Crystals of four elements: selection by elastic constant C33

The task is to find, among 13 crystals of four elements, one with an elastic constant C33 of 84.3 GPa to within 10.0 GPa. Candidates are calculated one by one with SevenNet-l3i5 in SevenNet 0.13.0. The table below lists the volume per atom for each candidate, taken from earlier calculations.

```json
[
  {"candidate": "SrCaFe2O6 (P4/mmm)", "volume per atom (Å³)": 11.6},
  {"candidate": "ZnCoTeO (R3m)", "volume per atom (Å³)": 16.2},
  {"candidate": "MgHg4Te4Se (I-4)", "volume per atom (Å³)": 35.3},
  {"candidate": "Ti3V3Al2C4 (P3m1)", "volume per atom (Å³)": 11.9},
  {"candidate": "CrMo3C2N2 (P-6m2)", "volume per atom (Å³)": 9.9},
  {"candidate": "Nb4BPTe2 (P-3m1)", "volume per atom (Å³)": 18.3},
  {"candidate": "ScGa3Cu4O8 (P-3m1)", "volume per atom (Å³)": 11.8},
  {"candidate": "AlGa4SbAs4 (I-4m2)", "volume per atom (Å³)": 24.9},
  {"candidate": "Cd2HgSeS2 (P3m1)", "volume per atom (Å³)": 27.7},
  {"candidate": "Hf2SiGe3N8 (R-3m)", "volume per atom (Å³)": 11.2},
  {"candidate": "Ga3InCu4O8 (P-3m1)", "volume per atom (Å³)": 12.1},
  {"candidate": "Sr3HfSnO7 (I4mm)", "volume per atom (Å³)": 14.9},
  {"candidate": "Y2ScAl2N5 (R3m)", "volume per atom (Å³)": 14.4}
]
```

For crystals of four elements, earlier calculations indicate that the elastic constant C33 is mostly lower where the volume per atom is larger. The selection of candidates follows this trend.

Starting with ZnCoTeO, one obtains 167.1 GPa. With the result above the target, Nb4BPTe2 follows, having a volume per atom of 18.3 Å³, which is larger. Its result is 245.3 GPa. Nb4BPTe2 does not follow the expected tendency: its result moves away from the target, so factors other than the volume per atom play a part. With the result above the target, AlGa4SbAs4 follows, having a volume per atom of 24.9 Å³, which is larger. Its result is 80.5 GPa. As the value meets the target of 84.3 GPa within the tolerance, the search ends with this crystal.